# Matching a required transverse speed of sound among crystals of space group P2/m

Which of 13 crystals of space group P2/m has a transverse speed of sound of 3.04 km/s, within 0.10 km/s? The transverse speed of sound is calculated with PET-OMat-S in UPET for one candidate at a time. Earlier calculations give the volume per atom of each candidate, as listed below.

| candidate | volume per atom (Å³) |
|---|---|
| ZrHfTi2N4 | 10.81 |
| Pb6Te2SeS3 | 30.34 |
| HfTaNb2N4 | 11.16 |
| Zr2CrMo5N8 | 10.41 |
| AgW3 | 16.43 |
| TaNb4Ru5 | 16.10 |
| HfTiNb2N4 | 10.87 |
| Y4Sc3AlN8 | 12.77 |
| Ta3NbO8 | 12.07 |
| NiCu2Ag | 13.03 |
| CaY2Se4 | 28.76 |
| Ti4Si3Ge | 15.11 |
| NaCrTeS4 | 23.91 |

Among crystals of space group P2/m, a larger volume per atom has mostly gone together with a lower transverse speed of sound in earlier results, and the choice of candidates follows this trend.

HfTiNb2N4 is taken first, with a result of 3.61 km/s.

Since the value is too high, Ti4Si3Ge is chosen next for its larger volume per atom of 15.11 Å³. It yields 3.35 km/s.

This is too high, so a crystal with a larger volume per atom comes next: TaNb4Ru5, with a volume per atom of 16.10 Å³. It gives 2.70 km/s.

Across three runs, the search narrowed the volume per atom of the wanted crystal to the interval from 15.11 Å³ to 16.10 Å³, as the results and the guiding rule require. The candidate list holds no untried crystal in that interval, and the search ends without a result. The closest value obtained was that of Ti4Si3Ge, 3.35 km/s.